Single layers screened for a wanted ionisation energy

We searched 10 single layers for one with an ionisation energy of 5.28 eV, within 0.07 eV. Each candidate was calculated in turn with PBE+D3(BJ) in VASP 6.6.1. The crystal structures had been relaxed beforehand with PBEsol. The candidates and their band gap, taken from earlier calculations, are given below.

```
candidate  band gap (eV)
As2Se3              0.75
BaSrI2F2            4.46
Bi2Se3              1.19
In2Se3              1.29
MgCdCl4             4.46
BiSbN2F2            1.89
Sb2Se3              0.78
BaIF                4.32
SrIF                4.62
BiAsN2F2            2.44
```

Earlier results for single layers show that those with a larger band gap mostly have a higher ionisation energy. We used this to guide the choice.

We began with BaIF, which gives 6.81 eV. To lower the result, we chose BiSbN2F2, whose band gap is smaller (1.89 eV). This gives 6.31 eV. The result exceeds the target. Sb2Se3, with its smaller band gap of 0.78 eV, gives 5.11 eV. The result falls short of the target. Bi2Se3, with its larger band gap of 1.19 eV, gives 5.58 eV. The search ended without a match. From the results so far and the search rule, the wanted crystal should have a band gap between 0.78 eV and 1.19 eV. None of the untried candidates lies in this range. The closest result was that of Sb2Se3, with 5.11 eV.